The task is to find which of 10 crystals that contain iron has a net spin moment per atom of 1.14 μB, within 0.04 μB. The net spin moment per atom is calculated for one candidate at a time with PBEsol in VASP 6.6.1.

Earlier calculations provide the mean nearest-neighbour distance for every candidate, as given in the following table.

```
candidate               mean nearest-neighbour distance (Å)
AlFe2BiO6 (C2/m)                                     1.8272
FePO4 (Pnma)                                         1.6007
Ba2Ca2Fe3HgO8 (P4/mmm)                               2.1055
ScFeBiSbO6 (R3)                                      2.0256
Ca2NbFeO6 (P4/mmm)                                   2.0405
Fe2NiPdB4 (Pm)                                       1.9635
Fe2As (P4/nmm)                                       2.3608
AlGaFe2Co4 (P4/nmm)                                  2.4362
MnFeCo (Cmme)                                        2.3926
FeNiPdPt (P4/mmm)                                    2.5729
```

Among crystals that contain iron, a larger mean nearest-neighbour distance has in earlier results mostly gone with a larger net spin moment per atom, and the selection is made accordingly.

1. The search began with Fe2NiPdB4. Its net spin moment per atom came out as 0.03 μB.
2. As the value is too low, the search moved to a larger mean nearest-neighbour distance, choosing FeNiPdPt (2.5729 Å). The calculation gave 1.13 μB.

This identifies the crystal in question, and no further candidates were examined.